Calculations at the r2SCAN+rVV10 level with the unnamed code were used to find the biaxial strain in the (0001) plane for which the strain normal to the plane of GeSb2S4 (R-3m) equals -0.49 % to within 0.09 %. No runs are possible at settings other than -1, -0.5, +0.5 and +1 %.

The search was started at +1 %, where -0.90 % was found. The value obtained so far was too low. Since a crystal that is stretched in a plane usually gets thinner across it, the search moved to +0.5 %, which gave -0.43 %. With this value, the target is reproduced within the tolerance, and the search was terminated.